Matching a set elastic constant C12 within a group of crystals of space group R-3

Which of 9 crystals of space group R-3 has an elastic constant C12 of 47 GPa, within 3 GPa? We calculate the elastic constant C12 for one candidate at a time. Each run uses MACE-MPA-0 in MACE 0.3.16. For each candidate, the formation energy is already known from previous calculations. The table collects them.

```
candidate  formation energy (eV/atom)
ZnSiCl6                        -1.004
Na2NbBiO6                      -1.896
La6LuYO12                      -3.653
MgHfB2O6                       -3.015
Ba2LaRuO6                      -2.521
MgTiB2O6                       -2.841
MgTiO3                         -3.116
ZrCdB2O6                       -2.622
MgZrB2O6                       -2.946
```

We know something about crystals of space group R-3 from earlier results. When their formation energy rises, their elastic constant C12 mostly falls. So a candidate with a higher formation energy likely has a lower elastic constant C12.

First comes Ba2LaRuO6. The calculated elastic constant C12 is 112 GPa. This is too high. So we pick a crystal with a higher formation energy: ZnSiCl6, with -1.004 eV/atom. It gives 12 GPa. The last result is too low. We therefore try Na2NbBiO6, whose formation energy of -1.896 eV/atom is lower. This gives 74 GPa. The search ends here without a match. Based on the results so far and the rule that guided the search, the wanted crystal should have a formation energy between -1.896 eV/atom and -1.004 eV/atom. None of the untried candidates has a formation energy in that range. The closest result was that of Na2NbBiO6, with 74 GPa. The search took three runs in total.